Which of these 11 crystals of space group Fm-3m reaches an elastic constant C11 of 149 GPa, within 10 GPa? We find out by running MACE-MPA-0 in MACE 0.3.16 on one candidate after another.

Earlier calculations give us the formation energy of every candidate, listed below.

```
candidate  formation energy (eV/atom)
Cs2KScH6                      -0.3566
Li6FeCl8                      -1.6875
Li6MgCl8                      -1.9299
Sr2AgIO6                      -1.5793
Cs2TaNbO6                     -2.4350
SrMgTi2O6                     -2.9709
ZrTaPb2O6                     -2.4034
K2HfRuO6                      -2.0945
Ca2AlRuO6                     -2.4192
Rb2TaNbO6                     -2.6088
Li6CdCl8                      -1.7648
```

Earlier results give a guide for crystals of space group Fm-3m: when the formation energy is higher, the elastic constant C11 is mostly lower.

We begin with Cs2KScH6, which gives 37 GPa.

That is too low, so next we take a crystal with a lower formation energy: Sr2AgIO6, whose formation energy is -1.5793 eV/atom. It gives 151 GPa.

Close enough to 149 GPa. This crystal is the one we were after.